# The effective electron mass of crystals that contain cadmium and the choice of a candidate

Which of 12 crystals that contain cadmium has an effective electron mass of 0.126 mₑ, within 0.010 mₑ? The effective electron mass is calculated with r2SCAN in Quantum ESPRESSO for one candidate at a time. Relaxation of the crystal structures had been done with PBEsol before the present calculations.

From earlier calculations, the band gaps of the candidates are as follows.

```
candidate                  band gap (eV)
CsCdF3 (cubic perovskite)           4.05
MgCdHgS3 (P3m1)                     1.02
CdF2 (fluorite)                     3.63
Cs3CdCl5 (I4/mcm)                   4.11
CdZnS2 (P-4m2)                      1.89
MgZn2Cd3S6 (P3m1)                   1.88
CaCd2P2 (P-3m1)                     1.29
CsCdBr3 (P6_3/mmc)                  3.44
CaZn2Cd3S6 (P3m1)                   1.87
CdS (wurtzite)                      1.52
ZnCd2S3 (P3m1)                      1.63
CdS (zinc blende)                   1.44
```

Previous results for crystals that contain cadmium show band gap and effective electron mass rising mostly together, those with a larger band gap having a larger effective electron mass. This guides the selection.

1. The search starts with CdS (zinc blende), which gives 0.141 mₑ.
2. This is too high, so a crystal with a smaller band gap comes next: CaCd2P2, with a band gap of 1.29 eV. It gives 0.157 mₑ.
3. With CaCd2P2, the value moved away from the target instead of toward it. Evidently the band gap is not the only factor, and the search goes on. To bring the value down, a crystal with a smaller band gap is needed. MgCdHgS3, with 1.02 eV, gives 0.131 mₑ.

It is thus the crystal that was looked for.